Tuning the volume per atom of Hf2InC (P6_3/mmc) through the strain along [1-100] under uniaxial stress

For Hf2InC (P6_3/mmc), the strain along [1-100] under uniaxial stress is varied until the volume per atom reaches 17.308 Å³ within 0.020 Å³. Each run is an r2SCAN calculation in VASP. No values are stored for settings other than -3, -2, -1 and 0 %.

At −3 %, the starting run gives 17.215 Å³. The value so far is too low. Since stretching a crystal usually gives it more volume, the next run uses −1 %, which gives 17.425 Å³. A linear estimate from the previous two runs gives about −2.1 %. Next comes −2 %, the nearest available setting, with 17.320 Å³. That result is close enough to 17.308 Å³, and the search stops after three runs.